# Biaxial strain in the (001) plane needed for a given mean nearest-neighbour distance of TaNO (P2_1/c)

For TaNO (P2_1/c), the biaxial strain in the (001) plane is adjusted until the mean nearest-neighbour distance comes to 2.02 Å, within 0.01 Å. The mean nearest-neighbour distance is calculated with PET-MAD-S 1.6 in UPET 0.3.1. Runs are available only at -4.5, -3, -1.5 and 0 %.

Run one is at -4.5 % and gives 1.96 Å. So far the result is too low. Because stretching a crystal usually moves its atoms apart, the search moved to -3 %. That run gave 1.98 Å. The last two runs, joined by a straight line, point to about 0.0 %. The next run is at 0 %, the nearest setting. It gives 2.02 Å. The target of 2.02 Å is reached within the tolerance. The search ends here after three runs.

The following table gives every run from the text above. The rows follow the order of the runs.

| strain (%) | mean nearest-neighbour distance (Å) |
|---|---|
| -4.5 | 1.96 |
| -3 | 1.98 |
| 0 | 2.02 |